We used CP2K 2026.2 with LDA to work out which pressure gave Y2GaInS6 (P-6m2) a mean nearest-neighbour distance of 2.4360 Å, allowing 0.0030 Å either way. Only the settings 0, 1.5, 3, 4.5 and 6 GPa are admissible for the calculations.

We opened with a run at 0 GPa. It returned 2.4882 Å. At this point the value was too high. We knew that pressure usually brings the atoms closer together, so we moved to 3 GPa, which gave 2.4598 Å. Joining the last two results with a straight line pointed to about 5.5 GPa for the target. The run at 6 GPa, the nearest available setting, gave 2.4353 Å. This was close enough to 2.4360 Å, so no further runs were needed.